For Mg3Sb2 (P-3m1), the share of Sb replaced by As is varied until the lattice parameter c equals 6.88 Å within 0.03 Å. Each run uses r2SCAN in VASP 6.6.1. The settings at which a run can be performed are 0, 25, 50, 75 and 100 %, and no intermediate values are available.

The search starts at 0 %, which gives 7.24 Å. Because the starting setting lies at the edge of the range and its result is too high, the remaining settings all lie on one side. Of these, 50 % is run next and yields 7.01 Å. By a linear estimate through the last two points, the target lies at about 78 %. The next run uses 75 % and yields 6.88 Å. This meets the target of 6.88 Å within the tolerance, and the search is complete after three runs.